We want to find the biaxial strain in the (001) plane at which BaZr2PbO6 (Pmm2) has a band gap of 3.214 eV, allowing 0.020 eV either way. Each run is a calculation with PBE in VASP. Runs are available at 0, +1, +2 and +3 % and at no other settings.

A first calculation at +3 % yields 3.068 eV. The value from the first run, made at the end of the range, is too low. The remaining settings all lie on one side, so +2 % comes next. It yields 3.159 eV.

The straight line through our last two points crosses the target near +1.4 %. Running at +1 %, the closest setting, gives 3.250 eV. No setting reaches the target within the tolerance. The target of 3.214 eV lies between the results for the neighbouring settings +1 % and +2 %, but neither result is close enough. The closest is +1 %, with 3.250 eV. A straight line between the two results reaches the target at about +1.4 %.